For Zr3HfS8 (P-42m) we set out to find the pressure at which its lattice parameter c reaches 6.2212 Å, within 0.0060 Å, by calculation with PBE in GPAW 26.7.0. The set of settings we were able to run comprises 0, 1.5, 3 and 6 GPa and nothing else.

Our starting point was 0 GPa, where the calculation gave 6.2848 Å. Since pressure usually shortens the lattice parameters, and the value found so far was too high, the search shifted to 1.5 GPa, where the result was 6.2502 Å. The last two runs, joined by a straight line, point to about 2.8 GPa. At 3 GPa, the nearest setting we could use, the calculation gave 6.2212 Å. Since this is within the tolerance, the search was complete.